Task: find the pressure at which the effective electron mass of PI3 (R-3) reached 0.505 mₑ, within 0.020 mₑ. Calculations were run with r2SCAN+D3(BJ) in GPAW 26.7.0. Only the settings 0, 2, 4 and 8 GPa were available for runs.

The series began at 0 GPa, with a result of 0.780 mₑ.

The first run had used a setting at one end of the range, and its result was too high. Only settings on one side were left, so 2 GPa came next. It gave 0.508 mₑ. The result lay within the tolerance, so the search stopped there.